## Adjustment of strain along [0001] under uniaxial stress to reach a chosen density for Si3Ge2Sn5 (R3m)

For Si3Ge2Sn5 (R3m), the strain along [0001] under uniaxial stress is sought at which the density comes to 4.785 g/cm³, with a tolerance of 0.006 g/cm³. Each run uses PBE as implemented in Quantum ESPRESSO. The available runs are restricted to the settings -1.5, 0, +1.5 and +3 %.

At 0 %, the first run yields 4.745 g/cm³. The last value was too low. Because stretching a crystal usually lowers its density, the search continued at -1.5 %, where the value is 4.783 g/cm³. The value is within the tolerance of the target, so the search stops here, after two runs in total.